The goal is a band gap of 1.924 eV, within 0.060 eV, among 12 crystals of space group P1. We calculate candidates one by one with rev-vdW-DF2 in VASP. Previous calculations supply the mean nearest-neighbour distance for all candidates. We list them here.

```
candidate       mean nearest-neighbour distance (Å)
Bi3Sb3Te3Se4S2                               2.8296
P8Se11O                                      2.2266
SiSbTe2S                                     2.4525
TaNbS4                                       2.4661
SnPb2O4                                      2.1315
Ge5Sn3Se8                                    2.6202
Si4TeS7                                      2.1793
Ge3SnSe4S4                                   2.3197
Sn4SeS3                                      2.6526
Re2Cl5O4                                     1.9723
Ge4Sn4Se7S                                   2.6158
Si2Te3S                                      2.3590
```

We choose candidates using a trend from earlier results for crystals of space group P1: where the mean nearest-neighbour distance is larger, the band gap is mostly smaller.

First comes Ge5Sn3Se8, with a result of 0.603 eV.

The result is too low. Next comes SnPb2O4, whose mean nearest-neighbour distance is smaller at 2.1315 Å, and it yields 1.908 eV.

This crystal matches the target of 1.924 eV, and the search ends.